For In2NiAgAu (P3m1), I determine with PET-OMat-S calculations in UPET the share of Ni replaced by Cu at which the density comes to 10.060 g/cm³ within 0.010 g/cm³. The settings available to me were 0, 33.3, 66.7 and 100 %, and I have no results in between.

I start at 100 % and obtain 9.836 g/cm³. My first result, obtained at one limit of the settings, was below the target. With only one direction left to explore, I ran 66.7 % next and obtained 9.914 g/cm³. Drawing a straight line through the two most recent results, I place the target at about 4 %. The calculation at 0 %, the closest setting available, yields 10.059 g/cm³. The result agrees with 10.060 g/cm³ within the tolerance, which concluded the search. In total I made three runs.